### Screening crystals of two elements for a chosen band gap

Goal: among 10 crystals of two elements, find one whose band gap is 1.42 eV within 0.20 eV. Calculations use PBEsol+D3(BJ) in GPAW 26.7.0, one crystal at a time. All crystal structures had been relaxed with r2SCAN before these calculations. The table lists the known mean atomic mass of every candidate.

| candidate | structure | mean atomic mass (u) |
|---|---|---|
| Cu7Ag | P-6m2 | 69 |
| BeAu | P2_13 | 103 |
| TeO3 | R-3c | 44 |
| Se2C | C222_1 | 57 |
| SiSe2 | C222_1 | 62 |
| Al2O3 | C2/m | 20 |
| BeSe | zinc blende | 44 |
| GaP | R-3m | 50 |
| ZnSe | zinc blende | 72 |
| Ag2O | Pn-3m | 77 |

We use a trend from earlier results for crystals of two elements: where the mean atomic mass is higher, the band gap is mostly smaller.

For Ag2O, the first candidate, the band gap is 0.00 eV.

Below target. Se2C has a lower mean atomic mass, 57 u, and gives 0.80 eV.

The value is below the target. We move to a lower mean atomic mass and try GaP (50 u), which gives 0.74 eV.

GaP goes the wrong way, against the rule of thumb. The mean atomic mass alone does not decide the result. Since the result is too low, the next candidate has a lower mean atomic mass: TeO3, at 44 u, giving 1.49 eV.

This is the crystal we wanted. We stop here.